The aim was to identify, among 9 crystals that contain germanium, a crystal whose volume per atom is 21.40 Å³ to within 0.30 Å³, with each candidate calculated in turn by PBE in VASP. The following table lists the mean atomic mass, already known, for each of the candidates.

| candidate | structure | mean atomic mass (u) |
|---|---|---|
| Ti2Si3Ge | C2 | 42 |
| SiGe3C4 | Pm-3m | 37 |
| VRuGe | Ima2 | 75 |
| Co6Ge4B | P6_3/mmc | 60 |
| Cd2AuPtGe2 | R-3m | 127 |
| Au2Ge2S5 | P-3m1 | 78 |
| Er3Ni2GeP | Pbcm | 103 |
| Ge3N2 | R-3m | 49 |
| InAu4Ge | P-6m2 | 163 |

For crystals that contain germanium, earlier results indicate that the volume per atom is mostly larger where the mean atomic mass is higher. We use this to guide the choice.

For the first candidate, Au2Ge2S5, the calculation gives 18.76 Å³. As the result is too low, Er3Ni2GeP was taken next because of its higher mean atomic mass, 103 u, and it gives 18.28 Å³. Contrary to the rule of thumb, the result for Er3Ni2GeP moved away from the target, which shows that the mean atomic mass alone does not determine the outcome. With the result below the target, we turned to Cd2AuPtGe2, whose mean atomic mass of 127 u is higher, and found 21.42 Å³. The search therefore ends with this crystal, which is the one that was sought.